The question is which of 11 films that contain gold reaches an electron affinity of 3.70 eV, within 0.10 eV. We answer it by calculating one candidate after the other with PBE in the unnamed code.

Earlier calculations give the following values of mean nearest-neighbour distance for the candidates.

| candidate | crystal structure | film | mean nearest-neighbour distance (Å) |
|---|---|---|---|
| K2Au2GeSe4(010) | Fddd | 14.0 Å | 2.63 |
| K6Au6Ge3Se8S4(010) | – | 10 Å, S at the surface | 2.57 |
| RbAu(110) | CsCl type | 8.9 Å | 3.59 |
| BaAu2PbO4(010) | C2/m | 7.6 Å | 2.09 |
| CsAu(110) | CsCl type | 15.5 Å | 3.73 |
| AuGe2SbTe5(11-20) | P3m1 | 8.6 Å | 2.73 |
| Au4N3F3(100) | C2 | 9.0 Å | 1.98 |
| CsAuBr3(100) | I4/mmm | 15.9 Å | 2.77 |
| CoAuSe2C2(010) | Pc | 5.6 Å | 1.94 |
| AuPS4(100) | I-4 | 9.8 Å | 2.12 |
| K6Au6Ge3Te4Se8(010) | – | 10 Å, Te at the surface | 2.66 |

Among films that contain gold, a larger mean nearest-neighbour distance has mostly gone together with a smaller electron affinity in earlier results, and this guides our choice.

Our first candidate, BaAu2PbO4(010), has an electron affinity of 4.61 eV. The result is above the target. We therefore try K2Au2GeSe4(010), with a larger mean nearest-neighbour distance of 2.63 Å, and obtain 3.73 eV. This crystal meets the requirement, which completes the search.